### Crystals that contain nitrogen and their effective hole masses: finding the one we needed

Here the task was to find, among 11 crystals that contain nitrogen, a crystal with an effective hole mass of 1.150 mₑ (tolerance 0.070 mₑ). We worked through them one by one with TPSS calculations in VASP 6.6.1. The structures we used had already been relaxed with PBEsol, a different method from the one used here. Here is the band gap for each candidate, as known from earlier calculations.

```json
[
  {"candidate": "AlGaB2N4", "structure": "Cm", "band gap (eV)": 3.94},
  {"candidate": "MgZnSi2N4", "structure": "Pc", "band gap (eV)": 3.52},
  {"candidate": "GaB3P2N2", "structure": "P3m1", "band gap (eV)": 0.60},
  {"candidate": "Si4GeSnN8", "structure": "Pm", "band gap (eV)": 2.84},
  {"candidate": "Y2ScGaN4", "structure": "R-3m", "band gap (eV)": 0.58},
  {"candidate": "Y3ScGaInN6", "structure": "Cm", "band gap (eV)": 0.94},
  {"candidate": "Y3AlIn2N6", "structure": "P31m", "band gap (eV)": 0.73},
  {"candidate": "AlGa3In2N6", "structure": "P31m", "band gap (eV)": 1.22},
  {"candidate": "Y3Ga2InN6", "structure": "Cm", "band gap (eV)": 1.62},
  {"candidate": "Ca2TiGeN4", "structure": "I-4", "band gap (eV)": 3.00},
  {"candidate": "Sc2GaN3", "structure": "I4/mmm", "band gap (eV)": 0.45}
]
```

We relied on a trend from earlier results for crystals that contain nitrogen: a larger band gap mostly came with a larger effective hole mass. Our first calculation was for Y2ScGaN4 and gave an effective hole mass of 0.555 mₑ. With the result below the target, we chose Y3Ga2InN6, which had a larger band gap at 1.62 eV, and got 0.687 mₑ. That was too low, so the next crystal had a larger band gap. It was Si4GeSnN8, with 2.84 eV, and it gave 1.197 mₑ. So this crystal was the one, and the search ended.